**Screening crystals that contain caesium by density**

The target was a density of 3.79 g/cm³, within 0.10 g/cm³, among 9 crystals that contain caesium. Calculations used r2SCAN in GPAW, one candidate at a time.

The mean atomic mass of each candidate was already known and is listed below.

```json
[
  {"candidate": "CsPbIF2", "structure": "P4/mmm", "mean atomic mass (u)": 101.00},
  {"candidate": "Cs2IBr", "structure": "Heusler", "mean atomic mass (u)": 118.16},
  {"candidate": "CsMnBi", "structure": "P4/nmm", "mean atomic mass (u)": 132.28},
  {"candidate": "CsGeI2Br", "structure": "P4/mmm", "mean atomic mass (u)": 107.85},
  {"candidate": "CsAu3Te2", "structure": "P-3m1", "mean atomic mass (u)": 163.17},
  {"candidate": "CsPbI3", "structure": "Cmcm", "mean atomic mass (u)": 144.16},
  {"candidate": "Cs3MgBr5", "structure": "I4/mcm", "mean atomic mass (u)": 91.39},
  {"candidate": "CsAu3Se2", "structure": "P-3m1", "mean atomic mass (u)": 146.96},
  {"candidate": "CsPbI3", "structure": "P4/mbm", "mean atomic mass (u)": 144.16}
]
```

For crystals that contain caesium, earlier results indicated that the density was mostly higher when the mean atomic mass was higher. Candidates were picked on that basis.

Candidate 1, CsAu3Te2, gave a density of 7.57 g/cm³.

Too high. A lower mean atomic mass was sought, and CsPbIF2, at 101.00 u, gave 5.15 g/cm³.

The result lay above the target. The next candidate, Cs3MgBr5, had a lower mean atomic mass (91.39 u) and gave 3.75 g/cm³.

This crystal met the target, so the search stopped here.